Goal: the biaxial strain in the (001) plane at which the effective hole mass of TlPbI3 (Cmcm) reaches 0.797 mₑ, within 0.006 mₑ. Calculations use PBEsol in GPAW 26.7.0 with local orbitals. The crystal structures were relaxed beforehand with r2SCAN. The choice is limited to 0, +1.2, +2.4 and +3.6 %. Runs at other settings are not possible.

The search starts at +3.6 %, which gives 0.865 mₑ.
An extreme setting was used for the first run. The value it gave was too high. The search can only move one way from there. +2.4 % came next. It gave 0.831 mₑ.
By a straight line through the last two results, the target lies near +1.2 %. +1.2 % is the closest setting available. It yields 0.794 mₑ.
This lies within the tolerance. The search ends.